# Identification of a crystal of prescribed density of states near the Fermi level among films that contain niobium

The task is to find, among 12 films that contain niobium, one whose density of states near the Fermi level equals 0.29 states/eV per atom within 0.02 states/eV per atom. Each candidate is calculated in turn with the unnamed code at the PBEsol level.

For each candidate, the mean nearest-neighbour distance from earlier calculations is given in the table below.

| candidate | crystal structure | film | mean nearest-neighbour distance (Å) |
|---|---|---|---|
| NbAl3(100) | I4/mmm | 7.7 Å | 2.684 |
| NbB(001) | Cmcm | 9.5 Å | 2.064 |
| Ta2NbTe6(010) | C2/m | 7.2 Å | 2.637 |
| Nb4O5(001) | P4_2/nmc | 7.2 Å | 2.037 |
| Nb2V2CN3(100) | Imm2 | 5.7 Å | 1.999 |
| YNbN2(11-20) | P6_3/mmc | 4.7 Å | 2.055 |
| Nb2Cu3O8(001) | P-1 | 17.3 Å | 1.886 |
| Ti3NbCN3(010) | Cm | 4.5 Å | 2.058 |
| HfTaNbC3(11-20) | P3m1 | 8.0 Å | 2.147 |
| Nb2W(001) | I4/mmm | 19.4 Å | 2.749 |
| Nb2AlC(10-10) | P6_3/mmc | 8.0 Å | 2.281 |
| NbNi4P2(001) | P4_2/mnm | 5.3 Å | 2.260 |

Among films that contain niobium, those with a larger mean nearest-neighbour distance have mostly been found to have a higher density of states near the Fermi level as well. The choice is guided accordingly.

The first crystal calculated is HfTaNbC3(11-20), with a density of states near the Fermi level of 0.36 states/eV per atom. As the value lies above the target, NbB(001) is selected, having a smaller mean nearest-neighbour distance of 2.064 Å. It gives 0.30 states/eV per atom. The crystal looked for is thus identified, its result matching the target of 0.29 states/eV per atom.